At which biaxial strain in the (001) plane does the basal-plane Drude plasma energy of TiAl (P4/mmm) come to 4.930 eV, within 0.020 eV? Calculations with optB88-vdW, run in VASP, are used to settle this. No runs can be made between the listed settings, which are -3, -1.5, 0, +1.5 and +3 %.

The initial run is made at 0 % and returns 5.020 eV. As the result is too high and the direction of change is not yet known, the workflow tries -1.5 % next and obtains 5.141 eV. Following a straight line through the previous two runs, the target should lie near +1.1 %. The nearest setting that can be used is +1.5 %, and it yields 4.937 eV. The value is close enough to the target, and the workflow ends the search at this point.